## Selection from crystals with the wurtzite structure on the basis of maximum zone-centre phonon frequency without LO shift

For a set of 11 crystals with the wurtzite structure, a candidate with a maximum zone-centre phonon frequency without LO shift of 407 cm⁻¹, within 20 cm⁻¹, was sought. The calculations were performed with GPAW and LDA, one candidate at a time. Earlier calculations provide the volume per atom for every candidate. These values are given below.

```
candidate  volume per atom (Å³)
InAs                      27.19
InN                       14.96
SiGe                      20.91
GaAs                      22.32
HgTe                      33.20
AlAs                      22.38
CdS                       23.74
GaSb                      27.57
CuI                       25.56
ZnS                       18.48
BP                        11.34
```

Earlier results for crystals with the wurtzite structure show that those with a larger volume per atom mostly have a lower maximum zone-centre phonon frequency without LO shift. This trend was used to guide the choice of candidates. A value of 309 cm⁻¹ was obtained for the first candidate, CdS. A crystal with a smaller volume per atom was required, since the result was too low. For SiGe, with 20.91 Å³, the calculation yielded 412 cm⁻¹. This crystal is therefore the one that was sought, and the search was ended.